# The biaxial strain in the (0001) plane required for a given band gap of BN (wurtzite)

The aim is to establish the biaxial strain in the (0001) plane for which the band gap of BN (wurtzite) lies within 0.01 eV of 6.83 eV. To this end, runs at several settings were made with B3PW91 in PySCF. Structural relaxation preceded these calculations and was carried out with PBE. Calculations can be performed only at the following settings: -2.25, -1.5, -0.75 and 0 %.

A first calculation at 0 % yields 7.03 eV. The search began at a setting at the edge of the range, where the value proved too high. This leaves settings on a single side, of which -0.75 % comes next. Its result is 6.97 eV. According to a straight line through the last two points, the target lies at about -2.50 %. Of the available settings, -2.25 % is nearest. It yields 6.82 eV. The deviation from the target is within the tolerance, and the search ends here.